# Finding the pressure that gives MnPSe3 (R-3) its wanted volume per atom

For MnPSe3 (R-3), we search for the pressure that yields a volume per atom of 21.5 Å³ within 0.2 Å³, running rev-vdW-DF2 calculations in VASP. Runs are available at 0, 2, 4 and 8 GPa and at no other settings.

Starting at 0 GPa, we find 22.9 Å³.

The value so far is too high. Since pressure lowers the volume per atom, the search moves to 4 GPa, which gives 20.6 Å³.

The linear estimate from the last two runs points to about 2.4 GPa. We run the nearest available setting, 2 GPa, and obtain 21.5 Å³.

This is within the tolerance of the target value, so the search ends.